For CaS (rock salt), we search for the pressure at which the minimum direct gap equals 2.828 eV within 0.006 eV. All runs use LDA in VASP. Only 0, 1, 2 and 4 GPa are available as settings for the runs.

We start at 0 GPa and obtain 2.842 eV. We start at the end of the available settings, and the value comes out too high. The remaining settings all lie on one side, so we take 2 GPa next and find 2.780 eV. The runs at 0 GPa and 2 GPa bracket the target. We try 1 GPa in between and obtain 2.811 eV. No available setting meets the tolerance. The neighbours 0 GPa and 1 GPa bracket the target 2.828 eV, and 0 GPa comes closest with 2.842 eV. Linear interpolation between them puts the target at about 0.5 GPa.

The following table collects the runs in the sequence in which they are carried out.

| pressure (GPa) | minimum direct gap (eV) |
|---|---|
| 0 | 2.842 |
| 2 | 2.780 |
| 1 | 2.811 |